### Screening crystals of space group P3m1 for a target minimum direct gap

The target is a minimum direct gap of 1.114 eV, within 0.030 eV, among 9 crystals of space group P3m1. The minimum direct gap is obtained for one candidate at a time from PBE+rVV10L calculations in VASP. The calculations were performed on structures relaxed beforehand with PBEsol. The table below lists the candidates together with their mean atomic masses, which are already known.

| candidate | mean atomic mass (u) |
|---|---|
| HfSi5C6 | 32.6 |
| Al2InN3 | 35.1 |
| BeCd5Se3S3 | 75.3 |
| ZnCd5Se3S3 | 80.0 |
| Si5SnC6 | 27.6 |
| MgCd5Se3S3 | 76.6 |
| Mg2TeS | 52.1 |
| Pb2SeS | 131.4 |
| GaAl3As4 | 56.3 |

Within crystals of space group P3m1, earlier results show a smaller minimum direct gap mostly accompanying a higher mean atomic mass, which guides the selection.

A first calculation for Mg2TeS yields 1.485 eV.

The result lies above the target. Moving to a higher mean atomic mass, the next candidate is BeCd5Se3S3, at 75.3 u, and it gives 0.645 eV.

A straight line through the last two results puts the target at a mean atomic mass of about 62.3 u. GaAl3As4 comes nearest among those left, at 56.3 u. It gives 1.108 eV.

The result matches the target of 1.114 eV, so this is the crystal that was looked for.